We are looking among 10 crystals of four elements for one with a maximum zone-centre phonon frequency without LO shift of 636.05 cm⁻¹, give or take 20.00 cm⁻¹. Each candidate is calculated separately with SevenNet-l3i5 in SevenNet. This table gives the known mean atomic mass for every candidate.

\begin{tabular}{lr}
\hline
candidate & mean atomic mass (u) \\
\hline
Al3NiPtRu (P4mm) & 72.6 \\
Sr3ZrHfO7 (I4mm) & 53.7 \\
Li2Zn2GaSb (Pm) & 56.0 \\
Ca2NbSnO6 (P4/mmm) & 38.8 \\
La2AlFeO6 (P4/mmm) & 45.7 \\
AuHg2PtGe2 (R-3m) & 156.4 \\
RbLiTa2O6 (R32) & 55.0 \\
Mg3GaInO6 (R3m) & 32.1 \\
AlCoCuIr (P3m1) & 85.4 \\
BaCaNb2O6 (Amm2) & 45.9 \\
\hline
\end{tabular}

The choice follows a trend seen for crystals of four elements. Earlier results show that a higher mean atomic mass mostly comes with a lower maximum zone-centre phonon frequency without LO shift.

We start with AlCoCuIr: 381.33 cm⁻¹. That is too low, so the next pick has a lower mean atomic mass: La2AlFeO6, at 45.7 u. It gives 634.59 cm⁻¹. The search stops with this crystal, since it is the one we were looking for.